Using PET-OMat-S+D3(BJ) in UPET, we look for the biaxial strain in the (010) plane that brings the mean nearest-neighbour distance of BaTiO3 (Amm2) to 2.0692 Å, within 0.0007 Å. What we have to work with is a fixed set of settings, namely -1.5, -0.75, 0, +0.75 and +1.5 %.

Our opening run at +0.75 % yields 2.0769 Å. What we have so far is too high. Physics helps here: stretching a crystal usually moves its atoms apart. Following that, the next setting is 0 %, and it gives 2.0737 Å. From the last two runs, a straight line suggests about -1.05 %. So -0.75 % is next, being the nearest we have, and it comes out at 2.0706 Å. That moved the right way but not far enough, so we go further, to -1.5 %, and get 2.0671 Å. So -1.5 % and -0.75 % sit next to each other in the list of settings, and the target, 2.0692 Å, falls between their results, yet neither is close enough. The best we can do is -0.75 %, which gives 2.0706 Å. Drawing a straight line between the two results, the target would be reached at about -1.05 %.